The goal: among 9 crystals that contain lithium, find a shear modulus of 12.88 GPa. Within 0.50 GPa is fine. The shear modulus comes from vdW-DF2, run in SIESTA, candidate by candidate. Earlier calculations gave the mean nearest-neighbour distance for every candidate. The table lists them.

| candidate | structure | mean nearest-neighbour distance (Å) |
|---|---|---|
| CaLiY6 | P-6m2 | 3.56 |
| Li8PH2N | I-4 | 1.98 |
| Li3Ag | Fm-3m | 2.79 |
| Li3Au | Fm-3m | 2.74 |
| Li3Cd | Fm-3m | 2.86 |
| Li4PH | I4_1/a | 1.99 |
| LiY6In | P-6m2 | 3.44 |
| Li4BrCl3 | Cmmm | 2.64 |
| Li3Zn | Fm-3m | 2.74 |

In crystals that contain lithium, earlier results link the two the other way round. A larger mean nearest-neighbour distance mostly means a lower shear modulus. We let that steer the choice.

For Li8PH2N, the shear modulus is 22.65 GPa. That's our starting point.

Above target. Next is Li3Ag, whose mean nearest-neighbour distance is larger, at 2.79 Å. We get 8.97 GPa.

The straight line through the last two results hits the target near 2.56 Å in mean nearest-neighbour distance. Of the crystals left, Li4BrCl3 is nearest, with 2.64 Å. It comes out at 19.37 GPa.

The value is too high, so we move to a larger mean nearest-neighbour distance. We take Li3Au (2.74 Å) and get 12.97 GPa.

So this is the crystal we were looking for.